### Setting the density of TaWO4 (P-42_1m) through the choice of strain along [100] under uniaxial stress

We look for the strain along [100] under uniaxial stress that brings the density of TaWO4 (P-42_1m) to 10.429 g/cm³, to within 0.005 g/cm³, with PBEsol calculations run in VASP. No setting other than -3, -1.5, 0, +1.5 and +3 % can be run.

Starting point: 0 %, giving 10.399 g/cm³. The value so far is too low. Since stretching a crystal usually lowers its density, the next setting is −1.5 %, which gives 10.428 g/cm³. That meets the target 10.429 g/cm³ within the tolerance. Search complete after two runs.